The question for this entry: at which biaxial strain in the (0001) plane does the minimum direct gap of SrGaSnH (P3m1) reach 1.14 eV, within 0.02 eV? We answer it with HSE06@PBE calculations in GPAW 26.7.0. The crystal structures were relaxed beforehand with PBEsol, not with the method used for these values. Only -0.8, 0, +0.8 and +1.6 % are available as settings for a run.

The first run, at 0 %, gives 1.26 eV.

Above target. To learn which way the value moves, we run at −0.8 % as well and obtain 1.38 eV.

Drawing a straight line through the last two points puts the target near +0.80 %. So we go to +0.8 %, which gives 1.13 eV.

This is within the tolerance, and the search is complete after three runs.